### Finding the biaxial strain in the (10-10) plane that gives SiGe (P3m1) a chosen maximum zone-centre phonon frequency without LO shift

Tersoff calculations in LAMMPS are used to find the biaxial strain in the (10-10) plane at which the maximum zone-centre phonon frequency without LO shift of SiGe (P3m1) equals 491.7 cm⁻¹ to within 1.0 cm⁻¹. Runs are available at -1, 0, +1 and +2 % and at no other settings.

The first run, at +1 %, gives 497.6 cm⁻¹. The result is too high, but a single run says nothing about which way to go. A second run at +2 % gives 491.3 cm⁻¹. This is within the tolerance, so the search is complete.